## Which biaxial strain in the (0001) plane gives the wanted mean nearest-neighbour distance for GePbCS (P3m1)

To find the biaxial strain in the (0001) plane that gives GePbCS (P3m1) a mean nearest-neighbour distance of 2.2927 Å (within 0.0010 Å), I ran GPAW with PBE+D3(BJ) at several settings. We can only run it at -1.5, -1, -0.5 and 0 %.

The starting point was 0 %, which gave 2.2958 Å. So far the value is too high. Since stretching a crystal usually moves its atoms apart, the next setting should be -0.5 %. It gives 2.2910 Å. Between -0.5 % and 0 % there is no other setting. The target of 2.2927 Å is between their results, yet neither is within the tolerance. So I stop here. The closest is -0.5 %, at 2.2910 Å. Interpolating gives about -0.32 %.